This section seeks the biaxial strain in the (0001) plane at which Ga7InP8 (P3m1) attains a volume per atom of 20.8 Å³, to within 0.1 Å³, using LDA as implemented in VASP. Calculations are available only at 0, +1, +2 and +3 %, so the answer can be given only in terms of these settings.

At +1 %, the initial run produces 20.6 Å³.

It is established that stretching a crystal usually gives it more volume. As the value found up to this point is too low, the search continued at +2 %, where the calculation gave 20.9 Å³. This lies within the tolerance of the target, and the search therefore ends here.